For Pt7IrSi8 (Pm), we looked for the biaxial strain in the (100) plane at which the density was 12.414 g/cm³, give or take 0.040 g/cm³. We ran MACE-MPA-0 in MACE at one setting after another. We restricted ourselves to -3, -1.5, 0, +1.5 and +3 %, because no calculations could be carried out at any other setting.

As a starting point we chose +1.5 %. The result was 12.034 g/cm³.

We were too low at this stage. Since stretching a crystal usually lowers its density, we moved to 0 %, on the side that should correct this. That run gave 12.249 g/cm³.

We drew a straight line through the last two results. It crossed the target at about -1.2 %, so we ran the nearest available setting, -1.5 %, and got 12.438 g/cm³.

This was within the tolerance, so the search stopped here.